Finding the biaxial strain in the (0001) plane at which Al2PN (R3m) reaches a given mean nearest-neighbour distance

I looked for the biaxial strain in the (0001) plane at which the mean nearest-neighbour distance of Al2PN (R3m) comes to 2.051 Å, within 0.002 Å, using vdW-DF-cx in SIESTA 5.4.2. Runs are possible only at -2.4, -1.2, 0, +1.2 and +2.4 %.

The first setting is -1.2 %. The result is 2.037 Å. The value so far is too low. Since stretching a crystal usually moves its atoms apart, the next run was +1.2 %, which gave 2.052 Å. This lies within the tolerance of the target, which ends the search. Exactly 2.051 Å would correspond to about +1.04 %, by interpolation between the runs.